The question here is which of 12 crystals that contain magnesium has a volume per atom of 24.859 Å³ to within 0.600 Å³. We calculate the volume per atom candidate by candidate with PBEsol, using Quantum ESPRESSO 7.5.

We start from the mean atomic mass, known in advance for all candidates:

| candidate | structure | mean atomic mass (u) |
|---|---|---|
| Mg2VBO6 | R3 | 21 |
| MgAl2C2 | P-3m1 | 20 |
| MgSnP2 | R3m | 51 |
| Mg2Ga3InO8 | R-3m | 36 |
| CaMgF4 | Cmmm | 23 |
| MgSiAs2 | Pna2_1 | 51 |
| MgCdTe2 | I-42d | 98 |
| Mg6BiSb3 | Cm | 72 |
| LiMgBi | half-Heusler | 80 |
| Mg3ZnS4 | P4/mmm | 33 |
| Mg4TlAg3 | Im-3m | 78 |
| MgCd3 | Cu3Au type | 90 |

Among crystals that contain magnesium, a higher mean atomic mass has mostly gone together with a larger volume per atom in earlier results. This trend guides which candidate we try next. First in line is MgCdTe2. Its volume per atom is 33.816 Å³. Being above the target, this calls for a candidate with a lower mean atomic mass. Mg6BiSb3, at 72 u, gives 26.153 Å³. The value lies above the target, so we move to MgSnP2, whose lower mean atomic mass of 51 u should help. It gives 24.852 Å³. The result falls within the tolerance, so this is the crystal the search was after.